The band gap of crystals of three elements: a search for a given value

To identify which of 14 crystals of three elements reaches a band gap of 5.515 eV within 0.200 eV, the band gap is calculated candidate by candidate with PBE+D3 as implemented in GPAW. The crystal structures had previously been relaxed with PBE.

The table below lists the known mean atomic mass of each candidate.

\begin{tabular}{lrr}
\hline
candidate & structure & mean atomic mass (u) \\
\hline
SiGeO4 & P2\_1 & 27.45 \\
GeSn2C & P-4m2 & 80.52 \\
Al2AsP & P-4m2 & 39.96 \\
AlGa5As6 & P3m1 & 68.76 \\
Al2GaN3 & Cm & 27.62 \\
LiSbSe2 & Cm & 71.66 \\
Mg10GaTl & C2 & 43.10 \\
Al7As4P3 & C2 & 41.53 \\
In2Bi3Sb & P-6m2 & 163.06 \\
GaAl3As4 & Pm & 56.29 \\
Hg2PBr & R3m & 128.01 \\
MgSO4 & Cmcm & 20.06 \\
AuSbTe2 & R3m & 143.48 \\
CdSnO3 & C2/m & 55.82 \\
\hline
\end{tabular}

In earlier results for crystals of three elements, crystals with a higher mean atomic mass were mostly found to have a smaller band gap, and this was taken into account in choosing the next candidate.

A value of 0.000 eV is found for the first candidate, Hg2PBr.

The result lies below the target. Accordingly, MgSO4, whose mean atomic mass of 20.06 u is lower, is calculated next and gives 5.586 eV.

This crystal is therefore the one that was sought, and the search was concluded after two runs.